Matching a required maximum zone-centre phonon frequency without LO shift within crystals of space group P4mm

Among 12 crystals of space group P4mm, a maximum zone-centre phonon frequency without LO shift of 257 cm⁻¹, within 10 cm⁻¹, is sought. Each candidate is calculated in turn with PET-MAD-S 1.6 in UPET 0.3.1. Known mean atomic mass of the candidates:

```
candidate,mean atomic mass (u)
Na2Au2TeSe,107.75
Mg3Pb3Se4S2,89.54
NbPtIrRu,145.32
Zr2Ge2PI,80.93
YHfCu2Si4,63.35
BaZn2AsP,74.80
WMoO6,46.97
YNbCu2Si4,52.66
BaTiO3,46.64
HfTaZnPt,154.97
SnPbI2F2,102.95
Cs2Mg2SbP,77.86
```

Within crystals of space group P4mm, earlier results show mean atomic mass and maximum zone-centre phonon frequency without LO shift mostly moving in opposite directions, a higher mean atomic mass with a lower maximum zone-centre phonon frequency without LO shift. This guides the search.

For YHfCu2Si4, the first candidate, the maximum zone-centre phonon frequency without LO shift is 354 cm⁻¹. Too high. Next is a crystal with a higher mean atomic mass: Cs2Mg2SbP, at 77.86 u. It gives 291 cm⁻¹. Following a linear estimate, the target should lie at a mean atomic mass of about 85.69 u. No remaining crystal is closer to this than Mg3Pb3Se4S2, at 89.54 u. Its result is 353 cm⁻¹. The rule of thumb fails for Mg3Pb3Se4S2, whose result lies further from the target. The mean atomic mass is not the only factor. Since the value exceeds the target, SnPbI2F2 comes next, with a higher mean atomic mass of 102.95 u. It gives 263 cm⁻¹. This meets the target within the tolerance, so the search ends here with this crystal.